For 12 crystals that contain vanadium, r2SCAN calculations in the unnamed code determine the formation energy one crystal at a time until one matches −0.417 eV/atom within 0.060 eV/atom.

Earlier calculations supply these values of the volume per atom for the candidates:

\begin{tabular}{lr}
\hline
candidate & volume per atom (Å³) \\
\hline
HfVN2 (Pmmn) & 10.075 \\
ZrTiVN3 (Imm2) & 10.158 \\
TaVGe (P3m1) & 16.374 \\
V5S4 (I4/m) & 14.031 \\
VW2N3 (R32) & 9.642 \\
VIrRuGe (P4mm) & 13.710 \\
Ta3VSi4 (Pmmm) & 14.996 \\
ErVC2 (R-3m) & 11.542 \\
V6SnPb (Pm-3) & 15.279 \\
Nb4VC2N3 (P-6m2) & 10.681 \\
NbVSiC (R3m) & 12.860 \\
V2GeC (R3m) & 11.688 \\
\hline
\end{tabular}

In earlier results, crystals that contain vanadium whose volume per atom is larger mostly show a formation energy that is higher. The choice of candidates relies on this. The search begins with V2GeC, which gives −0.532 eV/atom. That is too low, so the next candidate has a larger volume per atom: VIrRuGe, at 13.710 Å³. It gives −0.242 eV/atom. A straight line through the last two results puts the target at a volume per atom of about 12.490 Å³. Among the remaining candidates, NbVSiC comes nearest (12.860 Å³), and it gives −0.434 eV/atom. The result falls within the tolerance of the target, so this crystal is the one sought, found after three runs.